### Selecting from crystals that contain hafnium on the basis of electronic permittivity

The aim is to identify, from 12 crystals that contain hafnium, a crystal whose electronic permittivity equals 6.033 with a tolerance of 0.200. Candidates are calculated one after another with r2SCAN in the unnamed code. The candidates are listed below together with their minimum direct gap, as obtained in earlier calculations.

| candidate | structure | minimum direct gap (eV) |
|---|---|---|
| HfPbO3 | R3m | 3.5 |
| Ba2HfTiO6 | Fm-3m | 2.9 |
| ThHf2O6 | C2/m | 5.7 |
| HfSe2 | I-42d | 2.5 |
| Hf3TiO8 | P-43m | 4.0 |
| HfZnCu2S4 | I-42m | 1.5 |
| HfPtSi | half-Heusler | 2.5 |
| HfZn2SiO6 | R3 | 4.2 |
| HfSi4C5 | I-4 | 2.3 |
| HfZnGa2N4 | I-42m | 3.1 |
| HfO2 | P4_2/nmc | 5.3 |
| HfTiPb2O6 | I4mm | 3.1 |

Previous results for crystals that contain hafnium reveal an inverse correlation: those with a larger minimum direct gap mostly exhibit a lower electronic permittivity. This informs the order of evaluation. The first candidate, HfZnCu2S4, gives an electronic permittivity of 7.479. As this exceeds the target, a crystal with a larger minimum direct gap is chosen next: HfSi4C5, with 2.3 eV, which gives 8.503. The result for HfSi4C5 moved away from the target, contrary to the rule of thumb, indicating that the minimum direct gap alone does not determine the outcome. The search therefore continues. Since the result lies above the target, the next candidate should have a larger minimum direct gap. The choice is HfPbO3 (3.5 eV), giving 5.316. Since the result lies below the target, the next candidate should have a smaller minimum direct gap. The choice is HfZnGa2N4 (3.1 eV), giving 5.964. The result agrees with 6.033 within the tolerance, so this crystal is the one sought.